The aim is to find, among 13 crystals that contain tungsten, one whose volume per atom is 25.589 Å³ within 0.400 Å³. Candidates are done one at a time, with rVV10 in VASP. For all candidates the mean atomic mass is known in advance.

\begin{tabular}{lrr}
\hline
candidate & structure & mean atomic mass (u) \\
\hline
Zr3WTe8 & P-6m2 & 123.2 \\
Ti3WSi4 & Pm & 55.0 \\
WMoSe6 & Amm2 & 94.2 \\
NbWSe4 & P-6m2 & 98.8 \\
NbWTe4 & P-6m2 & 131.2 \\
WSe2 & P6\_3mc & 113.9 \\
WMo3Te8 & P-6m2 & 124.4 \\
TaWSe3S & P3m1 & 105.6 \\
WMo3Te6Se2 & P3m1 & 116.3 \\
W4TeS7 & P3m1 & 90.6 \\
W4Te7Se & P3m1 & 142.3 \\
WMoTe4 & P-6m2 & 131.7 \\
WS2 & P6\_3/mmc & 82.7 \\
\hline
\end{tabular}

Among crystals that contain tungsten, those with a higher mean atomic mass mostly have a larger volume per atom. Earlier results show this. The search uses it.

The search starts with W4TeS7, whose volume per atom is 19.503 Å³.

The result lies below the target. Next is WMo3Te8, with a higher mean atomic mass of 124.4 u. It gives 26.736 Å³.

A straight line through the last two results puts the target at a mean atomic mass of about 119.0 u. Of the candidates left, WMo3Te6Se2 is closest, at 116.3 u. It gives 25.367 Å³.

This crystal is the one sought. No further candidates need checking.